Solution: picking one of the crystals of space group R-3m with a set Fermi velocity

Using PBE in GPAW, candidates among 12 crystals of space group R-3m are calculated one by one until one has a Fermi velocity within 0.2 ×10⁵ m/s of 4.1 ×10⁵ m/s. All structures come from an earlier relaxation with PBEsol, a different method. The table gives the known mean atomic mass of the candidates:

| candidate | mean atomic mass (u) |
|---|---|
| TaSiGe2 | 88.6 |
| CuPt | 129.3 |
| Nb2SiC | 56.5 |
| RuW | 142.5 |
| Cd2TeS | 96.1 |
| WMo | 139.9 |
| CoPt | 127.0 |
| Ag2Bi | 141.6 |
| Hg2SeS | 128.1 |
| TiVSi2 | 38.7 |
| TiNbSi2 | 49.2 |
| TiTaSi2 | 71.2 |

Earlier results for crystals of space group R-3m show that those with a higher mean atomic mass mostly have a higher Fermi velocity. This guides the choice of the next candidate. The first candidate is Cd2TeS, with a Fermi velocity of 5.2 ×10⁵ m/s. The result lies above the target, so TiTaSi2, whose mean atomic mass is lower at 71.2 u, is tried. It gives 4.1 ×10⁵ m/s. Since this result meets the target within the tolerance, this crystal is the answer.